**Searching crystals of space group Cm that contain oxygen for a chosen volume per atom**

Among 15 crystals of space group Cm that contain oxygen, one with a volume per atom of 15.01 Å³, within 0.30 Å³, is wanted. The calculations are done with PBEsol in VASP, candidate by candidate. Here are the candidates with their mean atomic mass, which is known in advance.

```
candidate   mean atomic mass (u)
Zr3Hf4TiO4                  91.6
Sc2AlGaS5O                  36.3
TiCrCO                      32.0
Mg2ZnCd2O5                  41.9
MgZn6SnO8                   41.5
TiSiN2O                     24.0
Lu2ScNbO7                   54.5
HfSiN2O                     50.1
MgCd7O8                     58.7
HfTiN2O                     54.1
Lu2AlGaS5O                  62.3
Zn2Al3GaO8                  29.2
InBiO3                      74.4
Mg4ZnCdO6                   30.9
ZrSiN2O                     32.7
```

We can narrow the search with a trend seen in earlier results for crystals of space group Cm that contain oxygen: those with a higher mean atomic mass mostly also have a larger volume per atom.

First, we calculate InBiO3. The result is 15.95 Å³. Since the result is above the target, we look for a lower mean atomic mass. MgCd7O8, at 58.7 u, gives 15.68 Å³. The value lies above the target. We therefore choose a crystal with a lower mean atomic mass, namely HfTiN2O (54.1 u), which gives 10.69 Å³. The linear estimate from the last two results is a mean atomic mass of about 58.1 u. The closest remaining candidate is Lu2ScNbO7, with 54.5 u, and it yields 15.10 Å³. This result meets the tolerance, so this crystal is the one we wanted.